**The pressure at which AlAgSe2 (I-42d) reaches a target band gap**

For AlAgSe2 (I-42d), we search for the pressure at which the band gap equals 1.929 eV within 0.020 eV. All runs use r2SCAN in GPAW. Before these calculations, PBE relaxes the crystal structures. Runs are possible at 0, 1.5, 3 and 6 GPa, and at no other setting.

We start at 0 GPa and obtain 1.623 eV.

The run at the extreme setting returns a value below the target. This leaves settings on one side only, and the next candidate there is 1.5 GPa. It yields 1.707 eV.

A linear estimate puts the target at about 5.5 GPa. The closest available setting is 6 GPa, which yields 1.932 eV.

The result meets the target 1.929 eV within the tolerance, and we stop here after three runs.

The following table collects the runs in the sequence in which they are carried out.

```
pressure (GPa)  band gap (eV)
0                       1.623
1.5                     1.707
6                       1.932
```